## Screening crystals that contain cadmium for a given bulk modulus

The search covers 10 crystals that contain cadmium, with the goal of a bulk modulus of 68 GPa to within 3 GPa. Candidates are calculated one by one with LDA as implemented in SIESTA 5.4.2. The following table summarizes the formation energy of the candidates, as obtained in earlier calculations.

```json
[
  {"candidate": "ZnCd2Se3", "structure": "P3m1", "formation energy (eV/atom)": -0.483},
  {"candidate": "CdGeSe", "structure": "P3m1", "formation energy (eV/atom)": -0.076},
  {"candidate": "CdSiN2", "structure": "R3m", "formation energy (eV/atom)": -0.559},
  {"candidate": "CdHgSeS", "structure": "Ima2", "formation energy (eV/atom)": -0.420},
  {"candidate": "MgCdHgTe3", "structure": "P3m1", "formation energy (eV/atom)": -0.407},
  {"candidate": "MgCdHgSe3", "structure": "P3m1", "formation energy (eV/atom)": -0.666},
  {"candidate": "Cd4TeSeS2", "structure": "I-42m", "formation energy (eV/atom)": -0.531},
  {"candidate": "MgCdHgS3", "structure": "P3m1", "formation energy (eV/atom)": -0.871},
  {"candidate": "MgCd2F6", "structure": "P-3m1", "formation energy (eV/atom)": -2.918},
  {"candidate": "ZnCd2F6", "structure": "P-3m1", "formation energy (eV/atom)": -2.504}
]
```

Among crystals that contain cadmium, a higher formation energy has mostly gone with a lower bulk modulus in earlier results, and the search makes use of this.

1. The first candidate is Cd4TeSeS2, whose bulk modulus comes out as 60 GPa.
2. The value falls short of the target. The next choice is MgCdHgSe3, which has a lower formation energy of -0.666 eV/atom, and the calculation gives 56 GPa.
3. Here the rule of thumb fails: MgCdHgSe3 moves the result away from the target. The formation energy alone cannot predict the outcome, so the search proceeds. Because the last result is too low, the search moves to a crystal with a lower formation energy, namely MgCdHgS3 (-0.871 eV/atom). The result is 66 GPa.

That result is within the tolerance, so this is the crystal that was sought.